The question was at which biaxial strain in the (110) plane the band gap of Mg2NF (I4_1/amd) comes to 2.322 eV, within 0.010 eV. I answered it by calculations with WC in FLEUR. Before these calculations, the structures were relaxed with PBEsol. Only the settings -2, -1, 0, +1 and +2 % can be run, and no values in between.

I began at 0 %, which gave 2.215 eV. This value is too low. As one run does not show which way to go, I tried -1 % next, which gave 2.270 eV. Drawing a straight line through the last two results, one arrives at about -1.9 %. The closest setting available is -2 %, and it gave 2.321 eV. As this is within the tolerance, no further runs were needed. The search took three runs in total.